Target: a mean nearest-neighbour distance of 2.527 Å for Ga4SbAs3 (Cm), within 0.001 Å. Setting varied: biaxial strain in the (001) plane. Each run is calculated with GFN1-xTB in tblite. The set of permitted settings is limited to 0, +0.5, +1 and +1.5 %.

The initial run is made at 0 % and gives 2.511 Å. The current value is too low. Since stretching a crystal usually moves its atoms apart, the next run uses +1 %, which gives 2.521 Å. From the last two runs, a linear estimate places the target at about +1.60 %. At +1.5 %, the nearest setting available, the result is 2.526 Å. That lies within the tolerance, which ends the search.